Finding the pressure at which Li2MoGeO6 (R-3) reaches a target band gap

Using rSCAN in GPAW, we search for the pressure at which the band gap of Li2MoGeO6 (R-3) equals 2.635 eV to within 0.004 eV. All crystal structures had first been relaxed with r2SCAN, and the calculations were then carried out on those structures. Here the choice is limited: a run can be performed at 0, 2, 4, 6 and 8 GPa, and at no other setting.

Starting at 0 GPa, we obtain 2.610 eV. The first run was made at one end of the range of settings, and its value came out too low. Only settings on one side of it are left to try, so we turn next to 4 GPa, which gives 2.660 eV. A linear estimate from the last two runs places the target near 2.0 GPa. The nearest setting we can use is 2 GPa, and there the calculation gives 2.635 eV. This meets the target of 2.635 eV within the tolerance, which brings the search to an end.